This section searches 12 crystals of space group P-4m2 for a band gap of 3.44 eV, with a tolerance of 0.10 eV. The band gap is calculated for each candidate in turn, with HSE06 in the unnamed code. Structural relaxation was done beforehand with PBE, a different method from that of the calculations themselves. The mean atomic mass of each candidate is already known and is listed below:

```
candidate     mean atomic mass (u)
Rb2Cd2I3Cl3                   88.3
Zr2HfTiO8                     44.7
Cs3RbPt2Cl12                  72.2
MgZnO2                        30.4
YNbSe2O2                      62.0
In2AsP                        83.9
LuTaO4                        70.0
Ga2AsP                        61.3
YNbS2O2                       46.3
Al2AsP                        40.0
Al2GaTlSb4                   101.9
Al6BiSb5                      81.6
```

Among crystals of space group P-4m2, a higher mean atomic mass has mostly gone with a smaller band gap in earlier results, and the search uses this as a guide. The calculation for LuTaO4, the first candidate, gives 3.80 eV. The result is above the target. The next candidate, Cs3RbPt2Cl12, has a higher mean atomic mass of 72.2 u and gives 3.43 eV. With this result the target is met, and the search among the crystals is complete.